# Tuning the Fermi velocity of MgCdTe2 (P4/mmm) by strain along [001] under uniaxial stress

The question is which strain along [001] under uniaxial stress gives MgCdTe2 (P4/mmm) a Fermi velocity of 4.23 ×10⁵ m/s, within 0.01 ×10⁵ m/s. Runs at several settings with PBEsol in SIESTA 5.4.2 answer it. For reference, the available settings are -1.5, -1, -0.5 and 0 %, and no others.

The search starts at 0 %, with a result of 4.12 ×10⁵ m/s.

Since the first run already used the outermost setting and fell short, only one side of the range is left to try. With -0.5 %, the value comes out at 4.18 ×10⁵ m/s.

The last two points define a straight line that meets the target at about -0.92 %. At -1 %, the closest available setting, the value is 4.23 ×10⁵ m/s.

With this, the target of 4.23 ×10⁵ m/s is reached within the tolerance, and no further runs are needed.